Calculations with r2SCAN in VASP are carried out at several values of the pressure until the maximum zone-centre phonon frequency without LO shift of RuS2 (Pa-3) lies within 1.00 cm⁻¹ of 458.16 cm⁻¹. The settings open to calculation are restricted to 0, 3, 6 and 9 GPa.

A first run at 0 GPa gives 429.87 cm⁻¹. The search began at the end of the range. That first value was too low. So the remaining settings all lie on one side. Next comes 6 GPa, which gives 449.62 cm⁻¹. A linear estimate from the last two results places the target near 8.6 GPa. The closest setting that can be used is 9 GPa, which yields 458.83 cm⁻¹. The result meets the target within the tolerance, and the search stops here, after three runs.

The complete sequence of runs is tabulated below.

\begin{tabular}{lr}
\hline
pressure (GPa) & max. phonon at Γ, no LO shift (cm⁻¹) \\
\hline
0 & 429.87 \\
6 & 449.62 \\
9 & 458.83 \\
\hline
\end{tabular}